## Determination of the biaxial strain in the (0001) plane at which AlP (wurtzite) attains a specified minimum direct gap

This entry determines, by calculations with G0W0@PBEsol in VASP, the biaxial strain in the (0001) plane that brings the minimum direct gap of AlP (wurtzite) to 3.56 eV within 0.02 eV. The geometries were taken from an earlier relaxation with PBEsol. The available runs are limited to the settings -2.25, -1.5, -0.75 and 0 %.

A first run at −2.25 % gives 3.68 eV. At the extreme setting used first, the value was too high. This leaves only the settings on one side to be tried. The run at −0.75 % gives 3.43 eV.

Drawing a straight line through the two latest results gives roughly −1.53 %. The run is made at −1.5 %, the nearest available, and returns 3.56 eV. This falls within the tolerance of the target, so the search ends.